**Matching a wanted longitudinal speed of sound within a set of crystals that contain oxygen**

Which of 12 crystals that contain oxygen has a longitudinal speed of sound of 4.50 km/s, within 0.10 km/s? We calculate the longitudinal speed of sound one candidate at a time with CHGNet 0.3.0 in the chgnet package. For each candidate, the mean atomic mass is known in advance:

| candidate | structure | mean atomic mass (u) |
|---|---|---|
| Ta3VO8 | P2/m | 60.15 |
| Mn2InBiO6 | R3 | 52.97 |
| Hf2FeNiO6 | R3 | 56.75 |
| CaSnO3 | cubic perovskite | 41.36 |
| ZrSO | P2_13 | 46.43 |
| Sr4MnCuO6 | C2/m | 47.08 |
| Ca6Ti2CoNiO12 | R32 | 29.36 |
| VIn2PO8 | Amm2 | 36.63 |
| WSn3O8 | P2 | 55.66 |
| SrZrO3 | cubic perovskite | 45.37 |
| Al2O3 | R-3 | 20.39 |
| FeSbO3 | R3c | 45.12 |

We choose candidates with one rule in mind: in earlier results for crystals that contain oxygen, those with a higher mean atomic mass mostly had a lower longitudinal speed of sound. The first candidate is ZrSO, with a longitudinal speed of sound of 5.22 km/s. The value is above the target. A higher mean atomic mass is therefore sought, and Mn2InBiO6 (52.97 u) is calculated next, giving 4.45 km/s. The result is close enough to 4.50 km/s, so we have found the crystal we were after.